For ZnSe (R3m), we search for the thickness of a film with (11-20) faces that yields a band gap of 2.64 eV within 0.03 eV, running r2SCAN calculations in the unnamed code. Only the settings 4, 6, 8 and 10 Å enter the calculations, so the answer must come from among them.

We begin at 10 Å and obtain 2.44 eV. Because the opening run already sits at the end of the range and falls short of the target, the search can only continue in one direction. The next run uses 8 Å and yields 2.56 eV. We continue in the same direction to 6 Å, since the last step did not go far enough. It gives 2.65 eV. With this result inside the tolerance, the search concludes.